A target Debye temperature among crystals of space group C2/m

Among 17 crystals of space group C2/m, we look for a Debye temperature of 494.8 K within 20.0 K, computing each candidate with SevenNet-l3i5+D3(BJ) in SevenNet 0.13.0.

Earlier calculations give the volume per atom for every candidate, as the following table shows.

```
candidate  volume per atom (Å³)
LaMg2TaO6                 13.42
Sc4GeO8                   12.05
In4GeO8                   13.66
YSc4N5                    11.89
NaLiAl2O4                  8.82
ScAlCu2O4                 11.35
Sb4Te3Se3                 28.75
MgTiO3                    10.46
LaAlCu2O4                 13.60
LaTaSn2O6                 15.57
Sc4AlN5                   10.69
ScInN2                    12.02
Cr2CuAgO4                 11.72
HfZnO3                    12.46
YInN2                     13.60
Al4GeO8                   10.02
Y6TaNbO14                 13.34
```

Among crystals of space group C2/m, a larger volume per atom has mostly gone together with a lower Debye temperature in earlier results, and the search makes use of this.

We start with Sc4AlN5. The calculation gives 850.4 K. Too high. Next comes In4GeO8, with a larger volume per atom of 13.66 Å³. We obtain 350.2 K. Drawing a straight line through the last two results, we expect the target at a volume per atom of about 12.80 Å³. The nearest candidate left is HfZnO3 (12.46 Å³), which yields 349.6 K. The result for HfZnO3 moves away from the target, against the rule of thumb. The volume per atom is not all that counts. We continue the search. To raise the result, we pick ScAlCu2O4, whose volume per atom is smaller at 11.35 Å³. The calculation gives 497.2 K. With its value inside the tolerance around the target of 494.8 K, this crystal completes the search after four runs.